For NbCoSn (half-Heusler), we searched for the share of Sn replaced by Pb yielding a lattice parameter a of 5.95 Å within 0.01 Å, with each run calculated at the PBEsol level in VASP 6.6.1. Runs can be carried out only at 0, 25, 50, 75 and 100 %, with no intermediate settings.

We began at 100 %, which yields 5.98 Å. With the first run placed at one end of the range of settings and its result too high, all remaining candidates lie on a single side. Among them, 50 % comes next, and it gives 5.93 Å. According to a linear estimate from the last two runs, the target is reached at about 70 %. At 75 %, the closest available setting, we find 5.96 Å. The result lies close enough to 5.95 Å to fall within the tolerance, and no further runs are needed.

The following table gathers the complete set of runs from the preceding discussion, ordered as they were made.

```
share replaced (%)  a (Å)
100                  5.98
50                   5.93
75                   5.96
```